Search over biaxial strain in the (0001) plane for a target mean nearest-neighbour distance of MgZn2In2O6 (R3m)

At which biaxial strain in the (0001) plane does the mean nearest-neighbour distance of MgZn2In2O6 (R3m) come to 2.035 Å, within 0.001 Å? I used PBE calculations in SIESTA 5.4.2 to find out. I can only run the calculation at the following settings: 0, +0.8, +1.6 and +2.4 %.

I started at 0 %, which gives 2.030 Å. So far the value is too low. Since stretching a crystal usually moves its atoms apart, I moved to +0.8 %, which gives 2.035 Å. I accepted this value, since it lies within the tolerance, and made no further runs.